Target band gap in crystals that contain selenium

The target is a band gap of 1.87 eV, within 0.08 eV. The candidates are 8 crystals that contain selenium. They are calculated one after the other with r2SCAN+D3(BJ) in VASP 6.6.1. Before these calculations, the structures had been relaxed with LDA.

The table lists the mean atomic mass of each candidate, which is already known:

| candidate | mean atomic mass (u) |
|---|---|
| Cd2TeSe (P3m1) | 107.85 |
| Hg4Te3Se (P-43m) | 158.02 |
| Zn6Te2SeS3 (P3m1) | 68.55 |
| Hg6Te2SeS3 (P3m1) | 136.16 |
| Mg6Te2SeS3 (P3m1) | 48.02 |
| Mg4Te3Se (P-43m) | 69.87 |
| In2Se (Pn-3m) | 102.87 |
| Pb4Te3Se (P-43m) | 161.32 |

Earlier work on crystals that contain selenium links mean atomic mass to band gap. A higher mean atomic mass mostly comes with a smaller band gap. The choice of candidates follows this.

1. For the first candidate, Hg6Te2SeS3, the band gap is 0.00 eV.
2. The value falls short. A lower mean atomic mass should help, so Zn6Te2SeS3 (68.55 u) is next. It gives 0.96 eV.
3. This is too low. The next candidate should have a lower mean atomic mass. Mg6Te2SeS3, at 48.02 u, gives 2.10 eV.

The search ends without a match. The results so far and the search rule place the wanted mean atomic mass between 48.02 u and 68.55 u. None of the untried candidates falls in that range. The closest result was 2.10 eV, for Mg6Te2SeS3.